The mean nearest-neighbour distance of crystals that contain indium and the choice of one crystal to match a target

We searched among 13 crystals that contain indium for one with a mean nearest-neighbour distance of 2.59 Å, within 0.04 Å, calculating the mean nearest-neighbour distance of one candidate at a time with PBE in VASP 6.6.1. The known mean atomic mass of each candidate is given below.

| candidate | structure | mean atomic mass (u) |
|---|---|---|
| In3Ag | I4/mmm | 113 |
| In2CdTe2Se2 | Fmm2 | 108 |
| Mn6GaInC2 | P4/mmm | 54 |
| GaIn2BN4 | Pm | 46 |
| Al2In2Sb3N | Pmm2 | 83 |
| Li4AlGa2InO8 | C2 | 27 |
| Li4GaIn3Se8 | R3m | 67 |
| InAgTeS | Cc | 96 |
| InCuAuSn | P3m1 | 124 |
| Y2GaInO6 | P-6m2 | 46 |
| HfIn2SiO7 | Cm | 50 |
| In4CuAg3 | Pmm2 | 106 |
| GaIn2As3 | Cm | 87 |

Earlier data on crystals that contain indium showed a higher mean atomic mass mostly paired with a larger mean nearest-neighbour distance. The next candidate was chosen with this in mind.

The first candidate was Mn6GaInC2, whose mean nearest-neighbour distance came out as 2.09 Å. The value lay below the target, so the search moved to a higher mean atomic mass. For GaIn2As3, with 87 u, the calculation gave 2.57 Å. The value was close enough to 2.59 Å, and the search stopped with this crystal.